# Finding the share of Se replaced by S that gives MgSe (zinc blende) a target volume per atom

The question is at which share of Se replaced by S the volume per atom of MgSe (zinc blende) reaches 23.2 Å³, within 0.2 Å³. This is answered by calculations with PET-OMat-S in UPET. It should be kept in mind that calculations are possible at 0, 25, 50 and 100 % and at no other settings.

A first calculation was made at 50 %, giving 25.0 Å³. This is too high, and from one run the direction to go is not known, so a second run is made at 0 %. It gives 27.0 Å³. A straight line through the last two runs reaches the target at about 95 %. The nearest available setting is 100 %, which gives 23.1 Å³. With this, the tolerance is satisfied and the search was stopped.